## The electron affinity across films with (11-20) faces and the choice of a candidate

The aim of this numerical experiment is to find, among 8 films with (11-20) faces, one whose electron affinity is 4.130 eV within 0.030 eV. The electron affinity is calculated with PBE+D3(BJ) in SIESTA 5.4.2, one candidate at a time.

The table below gives, for each candidate, the band gap obtained in earlier calculations.

| candidate | crystal structure | film | band gap (eV) |
|---|---|---|---|
| Ag2BrCl(11-20) | R-3m | 5.9 Å | 0.899 |
| MgSnN2(11-20) | R3m | 3.4 Å | 1.202 |
| ZnHgSeS(11-20) | P3m1 | 4.1 Å | 2.378 |
| Zn2Cd2TeS3(11-20) | – | 8 Å, Te at the surface | 2.375 |
| In2AsP(11-20) | R3m | 6.4 Å | 0.608 |
| ZnCdTe2(11-20) | R3m | 9.0 Å | 1.779 |
| AlGaSbAs(11-20) | P3m1 | 8.4 Å | 1.209 |
| AlInBiSb(11-20) | R3m | 4.6 Å | 1.038 |

Earlier results for films with (11-20) faces show that those with a larger band gap mostly have a smaller electron affinity, and this guides the choice of the next candidate. As the first candidate we take ZnCdTe2(11-20). Its electron affinity comes out at 3.453 eV. The result is below the target, so we continue with In2AsP(11-20), a candidate with a smaller band gap (0.608 eV), and obtain 4.276 eV. By a straight line through the last two results, the target lies near a band gap of 0.816 eV. Ag2BrCl(11-20) comes closest among the rest (0.899 eV) and gives 4.527 eV. Contrary to the guiding rule, Ag2BrCl(11-20) moved the result away from the target, indicating that more than the band gap is involved. We continue with the remaining candidates. Because the last result is too high, we move to MgSnN2(11-20), whose band gap of 1.202 eV is larger. The calculation yields 4.148 eV. With this value inside the tolerance, the crystal sought has been found, and the search ends after four runs.